Target volume per atom for ZrHfGe2O8 (Pmmm): search over the biaxial strain in the (001) plane

At which biaxial strain in the (001) plane does the volume per atom of ZrHfGe2O8 (Pmmm) reach 11.731 Å³, within 0.030 Å³? We answer this with PBE calculations in the unnamed code. The available settings are -1, 0, +1 and +2 %. No other settings can be run.

The search begins at 0 %, which gives 11.538 Å³.

The current result is too low. It is known that stretching a crystal usually gives it more volume. This points to +1 %, which gives 11.729 Å³. This lies within the tolerance. The search stops here, after two runs.